Which of 10 elemental crystals has a product of resistivity and mean free path of 3.6 ×10⁻¹⁶ Ω m², within 0.2 ×10⁻¹⁶ Ω m²? To find out, we calculate the product of resistivity and mean free path for one candidate after another with vdW-DF-C09 in SIESTA 5.4.2.

Below is the volume per atom of every candidate as obtained in earlier calculations.

```
candidate  volume per atom (Å³)
Mg (hcp)                  22.53
In (Cmcm)                 26.65
Pt (fcc)                  15.10
Re (hcp)                  14.62
Rh (fcc)                  13.60
In (hcp)                  26.69
Ir (fcc)                  14.18
Li (hcp)                  20.35
In (R-3m)                 26.51
Pd (fcc)                  14.52
```

The choice is guided by a pattern seen in earlier results for elemental crystals: a larger volume per atom mostly comes with a larger product of resistivity and mean free path.

Starting with In (Cmcm), the product of resistivity and mean free path is 7.8 ×10⁻¹⁶ Ω m².

That is too high, so a crystal with a smaller volume per atom is next: Pt, whose volume per atom is 15.10 Å³. It gives 3.5 ×10⁻¹⁶ Ω m².

That matches the target of 3.6 ×10⁻¹⁶ Ω m² closely enough, and this crystal is the one the search was after.